### Minimum direct gap across crystals that contain indium: looking for a match to the target

We looked for a crystal among 11 crystals that contain indium whose minimum direct gap is 0.661 eV, within 0.100 eV, calculating one candidate at a time using SCAN in VASP 6.6.1. The geometries used here come from an earlier relaxation with r2SCAN, not with the method that produced the tabulated values.

The table below gives the mean atomic mass of each candidate, which is known beforehand.

| candidate | mean atomic mass (u) |
|---|---|
| In3Fe (P4_2/mnm) | 100.08 |
| Ba4NbInO8 (C2/m) | 63.22 |
| Sc5In2N7 (C2/m) | 39.46 |
| In2AsP (R3m) | 83.88 |
| AlIn3P4 (Cm) | 61.92 |
| In2TeS (Ima2) | 97.32 |
| AlInO3 (R-3c) | 37.96 |
| Zn3AlInO6 (R3m) | 39.45 |
| Al2InSb3 (P3m1) | 89.01 |
| LiInS2 (I-42d) | 46.47 |
| GaIn5P6 (P-4m2) | 69.14 |

For crystals that contain indium, previous calculations suggest a simple rule: where the mean atomic mass is higher, the minimum direct gap is mostly smaller. The next candidate is picked accordingly. A first calculation for Ba4NbInO8 yields a minimum direct gap of 3.259 eV. Since the value is too high, the next candidate should have a higher mean atomic mass. That is In3Fe, at 100.08 u, and it yields 0.668 eV. That matches the target of 0.661 eV, and the search ends with this crystal.